## Tuning the lattice parameter a of Nb2AsP (Cm) through the share of Nb replaced by Ta

This search targets a lattice parameter a of 12.039 Å (within 0.005 Å) for Nb2AsP (Cm) by varying the share of Nb replaced by Ta. All runs use PET-MAD-S 1.6 in UPET. Only the settings 0, 25, 50, 75 and 100 % could be computed, so the answer has to be chosen from among them.

I start at 50 % and obtain 12.001 Å. The value so far falls short of the target. To find the right direction, I make a second run at 25 % and find 12.023 Å.

The last two runs, joined by a straight line, put the target at roughly 7 %. At 0 %, the nearest available setting, I find 12.041 Å. The result agrees with 12.039 Å within the tolerance, which concluded the search. In total I made three runs.